The task is to find the pressure at which PtTeSe (P3m1) has a lattice parameter c of 4.8248 Å, to within 0.0070 Å. Calculations with PBE+D3(BJ), performed in GPAW, provide the answer. Only the settings 0, 1, 2 and 3 GPa can be used in the calculations.

We begin at 3 GPa and obtain 4.7747 Å.

It is known that pressure usually shortens the lattice parameters. With the present value too low, the search therefore continues with 1 GPa, and the result is 4.8451 Å.

A linear estimate from the last two runs places the target near 1.6 GPa. We therefore run at 2 GPa, the closest setting available, and obtain 4.8081 Å.

Although the target of 4.8248 Å lies between the results for 1 GPa and 2 GPa, which are adjacent among the available settings, neither is close enough. Setting 2 GPa comes closest, with 4.8081 Å. Interpolating linearly, the target would be reached at about 1.5 GPa.